The mean nearest-neighbour distance of W2SeS3 (single layer) should come to 2.410 Å, give or take 0.001 Å. We vary the share of W replaced by Mo and compute the mean nearest-neighbour distance with PBEsol in GPAW. The search is limited to 0, 25, 50, 75 and 100 %. Runs at other settings are not possible.

A first calculation at 25 % returns 2.415 Å. That is too high. We need a second point to see the trend and choose 75 %. The result is 2.412 Å. The last step went the right way but not far enough. The next run, at 100 %, gives 2.409 Å. At 100 %, the value is 2.409 Å, close enough to 2.410 Å. Total: three runs.